This problem asks for the share of Pb replaced by Hf that brings the band gap of Si3Pb3N8 (C2) to 1.4 eV, within 0.1 eV. Each run is a PBEsol calculation in GPAW. The settings for which runs can be made are limited to 0, 33.3, 66.7 and 100 %. Values between or beyond these cannot be calculated.

A first run is made at 0 %. It gives 0.0 eV. The first run, at the extreme setting, gave a value that was too low, which leaves only one direction open. The run at 33.3 % comes next and yields 0.2 eV.

The last step was in the right direction but not large enough, and the next run, at 66.7 %, gives 1.4 eV. The target is reached at 66.7 %, where the result is 1.4 eV. This required three runs.